The task is to find the thickness of a film with (100) faces at which MgNi2P (Pnma) has a mean nearest-neighbour distance of 2.2985 Å, within 0.0006 Å. Calculations with PBEsol, run in the unnamed plane-wave code, provide the answer. The available runs cover 6.4, 9.6, 12.8 and 16 Å and nothing in between.

We start at 16 Å and obtain 2.3076 Å.

The search began at one boundary of the settings, where the value proved too high. Moving to the only side left, it tries 9.6 Å and finds 2.2984 Å.

This result falls inside the tolerance, and the search stops here.